An entropy at 298 K of 27.35 J/(K·mol of atoms), within 0.30 J/(K·mol of atoms), is sought among 10 crystals that contain arsenic. For this purpose, the candidates are calculated individually with UPET 0.3.1 at the PET-OMAD-S level. The following table lists the volume per atom of the candidates as determined in earlier calculations.

```
candidate  structure  volume per atom (Å³)
Y4AsP3         Pm-3m                 22.45
TaSiAs        P4/nmm                 15.84
LuAsO4      I4_1/amd                 13.06
Ta4As3P           C2                 16.67
TaAs2           C2/m                 17.71
NbAs          I4_1md                 17.21
Al2SbAs          R3m                 25.93
In4As3P        P-43m                 27.52
TaAs          I4_1md                 17.08
In3As2N        I-4m2                 23.33
```

Earlier results for crystals that contain arsenic show that those with a larger volume per atom mostly have a higher entropy at 298 K. This was used to guide the choice of candidates.

A first calculation is performed for LuAsO4 and yields an entropy at 298 K of 22.17 J/(K·mol of atoms). Since the value is too low, the search moves to a larger volume per atom. For TaAs2, with 17.71 Å³, 31.43 J/(K·mol of atoms) is obtained. The straight line through the latest two results reaches the target near a volume per atom of 15.66 Å³. TaSiAs, whose volume per atom of 15.84 Å³ is the closest of the remaining candidates, is calculated next and gives 27.23 J/(K·mol of atoms). This crystal is thus the one sought, and no further candidates were calculated. In total, three runs were made.